BaO (NiAs type): finding the right share of Ba replaced by Sr for a target lattice parameter a

Goal for BaO (NiAs type): find the share of Ba replaced by Sr at which its lattice parameter a reaches 3.53 Å, within 0.01 Å. We calculate this with r2SCAN+D3(BJ) in the unnamed code. The available settings are limited to 0, 33.3, 66.7, 83.3 and 100 %, and the answer must be sought among these.

Run 1 at 0 % gives 3.77 Å. Since the first run already used an extreme setting and its value was too high, the search can only move one way. 66.7 % is next and gives 3.62 Å. The last step went the right way but not far enough, so we went on to 83.3 %. It gives 3.57 Å. From a straight line through the two latest results, the target should be near 97 %. At 100 %, the closest option, the result is 3.53 Å. This falls within the tolerance of the target, and the search ends after four runs.